**Selecting crystals of space group R3m that contain carbon by maximum zone-centre phonon frequency without LO shift**

The search looks among 13 crystals of space group R3m that contain carbon for one with a maximum zone-centre phonon frequency without LO shift of 867.46 cm⁻¹ ± 9.00 cm⁻¹. Candidates are calculated one by one with PET-OMAD-S in UPET 0.3.1.

Earlier calculations give the mean nearest-neighbour distance of each candidate, listed below.

```
candidate,mean nearest-neighbour distance (Å)
GeSn4C5,1.97
TaNbSiC,2.31
NbWSiC,2.27
ZrVWC2,2.13
MoSiC2,1.92
ZrSi6Ge2C5,2.03
Ge2Sn5C3,2.35
Mo2Si5C7,1.91
Hf2Ti2C3N,2.20
NbVPC,2.19
TiMoCN,2.11
Ta3Nb2C5,2.11
NbSiGeC,2.05
```

For crystals of space group R3m that contain carbon, earlier results indicate that the maximum zone-centre phonon frequency without LO shift is mostly lower where the mean nearest-neighbour distance is larger. The choice of candidates follows this trend.

The first candidate is Hf2Ti2C3N, with a maximum zone-centre phonon frequency without LO shift of 696.36 cm⁻¹.

That is too low, so a crystal with a smaller mean nearest-neighbour distance comes next: NbSiGeC, with a mean nearest-neighbour distance of 2.05 Å. It gives 662.58 cm⁻¹.

For NbSiGeC, the rule of thumb fails: the result moved away from the target. The mean nearest-neighbour distance alone does not settle the matter, so the search goes on. To bring the value up, MoSiC2 is chosen for its smaller mean nearest-neighbour distance of 1.92 Å. It yields 779.31 cm⁻¹.

Since the value is below the target, the next candidate has a smaller mean nearest-neighbour distance: Mo2Si5C7 at 1.91 Å, giving 864.49 cm⁻¹.

This crystal fits the requirement within the tolerance, which completes the search after four runs.